We determine at what pressure the band gap of BP (zinc blende) comes to 1.87 eV within a tolerance of 0.01 eV. The calculations are carried out with G0W0@PBE in VASP. The geometries entering the calculations had been obtained earlier by relaxation with PBEsol. The setup permits computations at 0, 5, 10 and 20 GPa, and no further settings are included in the series.

Starting at 0 GPa, we obtain 1.91 eV.
With the first run placed at the outermost setting and its result above the target, every remaining candidate lies on one side. The next step is 10 GPa, and it gives 1.83 eV.
A linear estimate based on the two latest runs puts the target near 5.0 GPa. Running at 5 GPa, the nearest available setting, we obtain 1.87 eV.
That is close enough to the target, so the search stops at this point, having taken three runs.